This brief records a search among 10 crystals of four elements for a Debye temperature of 191.1 K (tolerance 7.0 K). Each candidate is calculated in turn with SevenNet at the SevenNet-0 level. Previous calculations give the following mean nearest-neighbour distances for the candidates.

| candidate | structure | mean nearest-neighbour distance (Å) |
|---|---|---|
| LuYO2F2 | R3m | 2.29 |
| BaCaHf2O6 | Pmm2 | 2.17 |
| Sr2NbAlO6 | P4/mmm | 2.10 |
| HfNbRu2Mo4 | P4/mmm | 2.75 |
| HfZn2SnO6 | R3 | 2.03 |
| TiMoSi2Ge2 | F222 | 2.57 |
| Mg2Ti3GaO8 | R-3m | 2.00 |
| ZrHfW2C4 | C2/m | 2.22 |
| YSc2AlO6 | P-6m2 | 2.03 |
| Hf2NbWC4 | C2/m | 2.24 |

Among crystals of four elements, a larger mean nearest-neighbour distance has in earlier results mostly gone together with a lower Debye temperature. The search makes use of this tendency.

For the first candidate, TiMoSi2Ge2, the Debye temperature comes out as 361.9 K.

The result is too high, so a crystal with a larger mean nearest-neighbour distance is taken next: HfNbRu2Mo4, with a mean nearest-neighbour distance of 2.75 Å. It gives 188.1 K.

This candidate satisfies the target within the tolerance, which completes the search after two runs.